The task was to determine at which share of Ga replaced by Al ZnGa4CdO8 (C2/m) has a density of 4.87 g/cm³ to within 0.08 g/cm³. I answered it with MACE-MPA-0 runs in MACE. Calculations can be carried out at 0, 25, 50, 75 and 100 % and at no other setting.

The first run, at 50 %, gave 5.46 g/cm³.

The value is above the target. To find the direction, I tried 100 %, which gave 4.72 g/cm³.

Since 50 % and 100 % bracket the target, I tried 75 %, between them, and got 5.10 g/cm³.

This search stops without a setting that meets the tolerance. The target of 4.87 g/cm³ falls between the results of the adjacent settings 75 % and 100 %, and neither is close enough. The best available is 100 %, which gave 4.72 g/cm³. A linear estimate between them places the target at about 90 %.